The question here is which biaxial strain in the (0001) plane brings the strain normal to the plane of GaN (wurtzite) to 0.71 %, within 0.07 %. We answer it with PBE+D3(BJ) calculations in SIESTA. Runs are possible at -1.5, -0.75, +0.75 and +1.5 %, and at no other settings.

The search opens at +0.75 %, with a result of -0.36 %.
The value so far is too low. Since a crystal that is stretched in a plane usually gets thinner across it, the next setting to try is -1.5 %, which gives 0.71 %.
That is close enough, and the search ends.